The transverse strain of Ga2O3 (R-3c) was to be brought to 0.267 %, within 0.050 %, by choosing the strain along [1-100] under uniaxial stress. Each run used LDA in SIESTA. Runs were possible only at -1.5, -0.75, +0.75 and +1.5 %.

A first calculation at +1.5 % returned -0.471 %.

It is known that a crystal that is stretched in one direction usually shrinks across it. Because the current value was too low, +0.75 % was chosen next. It gave -0.237 %.

A straight line through the last two runs reached the target at about -0.87 %. The nearest available setting, -0.75 %, gave 0.238 %.

This was close enough to 0.267 % to end the search. In total it took three runs.